### Effective hole mass among crystals that contain selenium

This search looks for a crystal among 17 crystals that contain selenium whose effective hole mass comes to 0.859 mₑ, to within 0.030 mₑ. Each is calculated in turn with rev-vdW-DF2 in VASP 6.6.1. Earlier calculations supply minimum direct gap for all candidates, listed below.

| candidate | minimum direct gap (eV) |
|---|---|
| W3MoSe7S (P3m1) | 1.175 |
| AlIn2Se3 (P1) | 0.694 |
| GaIn3Se3S (Cm) | 0.339 |
| W3MoSe3S5 (Pm) | 1.310 |
| Hf2Se3S (Pm) | 0.616 |
| Ge7SnSe8 (Cm) | 0.830 |
| Ge8TeSe4S3 (Pm) | 0.709 |
| HfSn2SeS5 (P3m1) | 1.126 |
| ZnPbSeS (P6_3mc) | 1.187 |
| GeSnSe2 (Pmn2_1) | 0.781 |
| Ge4Te3Se (Pmc2_1) | 0.605 |
| GeBi2Te3Se (R3m) | 0.323 |
| W4Se7S (Cm) | 1.325 |
| Al2SeS (R3m) | 2.283 |
| Mo2Te3Se (Imm2) | 0.900 |
| Pb4TeSe2S (Cm) | 0.889 |
| WMo3Se8 (Pmm2) | 1.109 |

Guide for the selection: in earlier results for crystals that contain selenium, minimum direct gaps and effective hole masses mostly rise together.

The first crystal calculated is Pb4TeSe2S, with an effective hole mass of 0.198 mₑ.

This lies below the target. A crystal with a larger minimum direct gap is tried next: W4Se7S, at 1.325 eV. The result is 0.879 mₑ.

This crystal meets the target within tolerance. The search stops here.